Which of 11 crystals that contain aluminium has a longitudinal speed of sound of 5.50 km/s, within 0.08 km/s? We calculate the longitudinal speed of sound one candidate at a time with r2SCAN in the unnamed plane-wave code.

Each candidate's mean atomic mass is already available, as shown below.

| candidate | mean atomic mass (u) |
|---|---|
| GaAlN2 (P3m1) | 31.18 |
| TiTaAlRu (P4mm) | 89.22 |
| AlGa3Bi3P (Pmm2) | 111.76 |
| AlIn2Fe3Co6 (Immm) | 64.81 |
| AlCdBiTe (R3m) | 118.99 |
| TiAlAg2 (P4/mmm) | 72.65 |
| TaAlNiIr (P4mm) | 114.71 |
| GaAlAs2 (P-4m2) | 61.64 |
| Al2In2Sb3As (Amm2) | 90.48 |
| BaAl2 (cubic Laves) | 63.76 |
| Al4NiPt2Ru (Pmmm) | 82.23 |

Among crystals that contain aluminium, a higher mean atomic mass has mostly gone with a lower longitudinal speed of sound in earlier results. We use this to pick candidates.

GaAlN2 comes first, and its longitudinal speed of sound is 8.80 km/s.

To bring the value down, the search moves to a higher mean atomic mass and takes Al2In2Sb3As (90.48 u), which gives 4.28 km/s.

Drawing a straight line through the latest two results gives a mean atomic mass of about 74.47 u. We calculate TiAlAg2 (72.65 u) and obtain 4.96 km/s.

A linear estimate from the last two points suggests a mean atomic mass near 58.49 u. Of those left, GaAlAs2, at 61.64 u, comes closest and yields 5.50 km/s.

This crystal is the one we were looking for, and the search ends here after four runs.